Screening crystals of four elements by effective electron mass

Target: effective electron mass of 0.410 mₑ, tolerance 0.040 mₑ, among 11 crystals of four elements. Effective electron mass is computed per candidate, using MS2 in VASP 6.6.1.

Earlier calculations supply band gap for all candidates, listed below.

| candidate | band gap (eV) |
|---|---|
| Al2BSb2As (P3m1) | 0.42 |
| SrCaHf2O6 (P4/mmm) | 3.99 |
| Sr2ZrHfO6 (C2/m) | 4.04 |
| LaYH6O6 (P-6) | 4.06 |
| Sr2TiPbO6 (Amm2) | 1.06 |
| K4Ta3NbS12 (R3m) | 0.72 |
| GaInCdO4 (R3m) | 0.86 |
| Mg3CdTe2Se2 (Pmmm) | 0.41 |
| CsLuC2O6 (C2/c) | 4.89 |
| Ba2ZrPbO6 (I4/m) | 2.42 |
| KNaNiF6 (F-43m) | 2.80 |

For crystals of four elements, a larger band gap has mostly gone with a larger effective electron mass in earlier results. That trend steers the selection.

1. First candidate: SrCaHf2O6. Effective electron mass: 0.482 mₑ.
2. This is too high, so a crystal with a smaller band gap comes next: Ba2ZrPbO6, whose band gap is 2.42 eV. It gives 0.374 mₑ.

The result is close enough to 0.410 mₑ, so this crystal is the one. Search finished.